This workflow looks for the strain along [001] under uniaxial stress that brings the volume per atom of GaIn3Te2Se2 (F222) to 30.187 Å³, allowing a deviation of 0.040 Å³, and answers the question with PET-MAD-S 1.6 calculations in UPET. The available settings are -2, -1, 0, +1 and +2 %, and runs at any other setting are not possible.

At 0 %, the starting point, the result is 29.858 Å³. It is known that stretching a crystal usually gives it more volume. With the value so far too low, the workflow continues on the side this indicates and calculates +2 %, which yields 30.257 Å³. The results at 0 % and +2 % lie on opposite sides of the target. The run at +1 %, placed between them, returns 30.063 Å³. Because the results for the neighbouring settings +1 % and +2 % bracket the target of 30.187 Å³ without either lying within the tolerance, no setting is selected. The nearer one is +2 %, which gives 30.257 Å³. A straight line through both results meets the target at approximately +1.6 %.